**Finding a crystal with a given effective electron mass among crystals that contain silicon**

The search covers 14 crystals that contain silicon. The goal is an effective electron mass within 0.030 mₑ of 0.216 mₑ, computed with PBEsol in GPAW for one candidate after another.

Each candidate's band gap is already available from earlier calculations, as shown here.

```
candidate,band gap (eV)
Cd4SiSnO8 (P2/m),0.635
Cd2SiGeO6 (R3),1.998
KAlSi (half-Heusler),0.303
MgSiO3 (Pnma),5.806
Si7SnC8 (Pm),1.428
Mg2SiPbP4 (I-4),0.888
HfSiGe2N4O2 (P1),3.078
SiSe2 (I-42d),2.237
CdCu2SiSe4 (I-4),0.413
Zr2HfSiO8 (I-42m),4.091
NbCoSi (half-Heusler),0.856
CaMgSi2O6 (R-3),5.240
SiGeSeS3 (P1),1.874
Si4Ge3Sn (Pmm2),0.311
```

The choice follows a trend from earlier results for crystals that contain silicon: where the band gap is larger, the effective electron mass is mostly larger as well. KAlSi is calculated first and gives 0.029 mₑ. The value is too low. Moving to a larger band gap, we take Mg2SiPbP4, whose band gap is 0.888 eV, and obtain 0.343 mₑ. A linear estimate from the last two results places the target near a band gap of 0.651 eV. The closest candidate left is Cd4SiSnO8, at 0.635 eV, which yields 0.161 mₑ. The last result is below the target, so NbCoSi follows, whose band gap of 0.856 eV is larger. It yields 0.212 mₑ. That matches the target of 0.216 mₑ, and the search among the crystals stops here.